**Searching films that contain aluminium for a target ionisation energy**

We look for an ionisation energy of 5.20 eV, within 0.01 eV, among 8 films that contain aluminium. Each candidate is calculated in turn with PBEsol+D3(BJ) in VASP. Structural relaxation was done first, with PBE, and the calculations here were run on the resulting structures. The band gap of each candidate is known from earlier calculations:

```
candidate        crystal structure    film  band gap (eV)
Al6SbAs4P(010)                  Cm  18.4 Å           0.77
AlInAs2(11-20)                 R3m   8.4 Å           1.20
Al2InP2N(11-20)               P3m1   5.6 Å           0.62
Al2Ga3As5(100)                Imm2   8.1 Å           1.08
AlGa2As2N(100)               I-4m2   3.8 Å           0.38
AlInO3(100)                   C2/m  12.8 Å           2.30
Al2CS(11-20)                   R3m  10.4 Å           0.88
Al2InN3(11-20)                P3m1   9.8 Å           1.11
```

Earlier results for films that contain aluminium show that those with a larger band gap mostly have a higher ionisation energy. This guides the choice of the next candidate.

The search begins with AlInO3(100), whose ionisation energy is 6.70 eV.

Above the target. Next is Al6SbAs4P(010), with a band gap of 0.77 eV, which is smaller. The calculation gives 5.20 eV.

So this crystal meets the target 5.20 eV, and no further candidates need to be checked.